This search concerns HfO2 (P4_2/nmc): which share of Hf replaced by Ti brings its band gap to 4.73 eV, within 0.09 eV? Each run is a calculation with PBE+U in SIESTA. Before these calculations, the structures were relaxed with PBEsol, which is not the method used here. Runs may be made at 0, 25, 50, 75 and 100 %. No other settings are possible.

At 50 %, the first calculation yields 3.49 eV. Since the result lies below the target and the direction is not yet known, a second run is made at 100 %, giving 2.79 eV. Since the last step went in the wrong direction, 25 % is tried next. The result is 3.70 eV. The last step went the right way but not far enough, so the next run is at 0 %. It gives 4.68 eV. This is within the tolerance, and the search ends here.